**Finding the strain along [001] under uniaxial stress that gives SnPb6Se7 (I4/mmm) a prescribed transverse strain**

The transverse strain of SnPb6Se7 (I4/mmm) is to be brought to -0.100 %, with a tolerance of 0.020 %, by varying the strain along [001] under uniaxial stress. All values are obtained from PBE calculations in the unnamed plane-wave code. It is assumed that runs are possible at -2, -1, +1 and +2 % and at no other settings.

At -2 %, the calculation yields 0.190 %. The next setting is fixed by the observation that a crystal that is stretched in one direction usually shrinks across it. As the present value is too high, the run is made at -1 %. It gives 0.095 %. Drawing a straight line through the two most recent results places the target at about +1.1 %. The calculation is carried out at +1 %, the setting closest to this, giving -0.093 %. The target of -0.100 % is thus met within the tolerance, and the search is complete after three runs.